The aim is to find the biaxial strain in the (001) plane at which PtO2 (Pnnm) has a strain normal to the plane of 1.633 %, within 0.200 %. The runs were made with r2SCAN in VASP. For this question the available settings are -2.4, -1.2, +1.2 and +2.4 %. No other values can be computed.

A first run is made at +1.2 %. It gives -0.800 %. Here the value is too low, and a crystal that is stretched in a plane usually gets thinner across it. This points to -1.2 % as the next setting, which yields 0.810 %. Following a straight line through the last two runs, the target lies near -2.4 %. The next run uses -2.4 %, the nearest setting, and gives 1.635 %. The result lies within the tolerance, and the search stops here.